Target: minimum optical phonon frequency of HfO2 (P4_2/nmc) equal to 107.5 cm⁻¹ within 0.9 cm⁻¹, varying pressure. Method PBEsol, code VASP 6.6.1. Only 0, 2.5, 5 and 7.5 GPa can be run, and nothing in between.

At 0 GPa the result is 93.9 cm⁻¹. Too low at the extreme setting means the remaining settings are all on one side. The next run uses 5 GPa and returns 110.0 cm⁻¹. The target is bracketed by 0 GPa and 5 GPa. At 2.5 GPa, between the two, the result is 107.0 cm⁻¹. That is close enough to 107.5 cm⁻¹ to be within the tolerance, so no further runs are needed.